For NiSi2 (fluorite), the biaxial strain in the (001) plane giving a mean nearest-neighbour distance of 2.3476 Å within 0.0010 Å is located with AM05 calculations in Quantum ESPRESSO. Calculations can be carried out only at -1.5, 0, +1.5 and +3 %.

At 0 %, a value of 2.3294 Å is obtained. It is known that stretching a crystal usually moves its atoms apart. With the current value too low, +1.5 % was therefore chosen next, and 2.3378 Å was obtained. A straight line through the last two runs reaches the target at about +3.2 %. The nearest available setting is +3 %, which gives 2.3471 Å. The target of 2.3476 Å is thus met within the tolerance, and the search is concluded after three runs.